This section determines which biaxial strain in the (0001) plane brings the mean nearest-neighbour distance of GaAl3As4 (R3m) to 2.466 Å within 0.001 Å, using CHGNet 0.3.0 in the chgnet package. Calculations are available only at -3, -2, -1 and 0 %.

Beginning at 0 %, the calculation returns 2.481 Å. So far the value is too high. It is known that stretching a crystal usually moves its atoms apart. The next run accordingly used -1 % and obtained 2.477 Å.

A straight line through the last two runs reaches the target at about -3.7 %. The nearest available setting is -3 %, which gives 2.460 Å. A linear estimate from the last two runs places the target near -2.3 %. The closest setting that can be used is -2 %, and it yields 2.466 Å. This meets the target 2.466 Å within the tolerance, and no further run is needed.